**Finding the pressure that gives Ba2CuTeSe6 (I4/m) the desired mean nearest-neighbour distance**

The aim here is to find the pressure at which the mean nearest-neighbour distance of Ba2CuTeSe6 (I4/m) reaches 2.722 Å within 0.001 Å, using PET-OMat-S calculations in UPET. Runs are available at 0, 0.5, 1 and 1.5 GPa and at no other settings, which means the setting in question can only be one of these.

A first calculation at 1 GPa yields 2.715 Å. It is known that pressure usually brings the atoms closer together. With the current value too low, this pointed the search toward 0 GPa, and the run there gave 2.729 Å. From a straight line through the last two runs, the target should be reached at about 0.50 GPa. The next run is therefore made at 0.5 GPa, the nearest setting available, and gives 2.722 Å. This satisfies the tolerance, and the search is complete.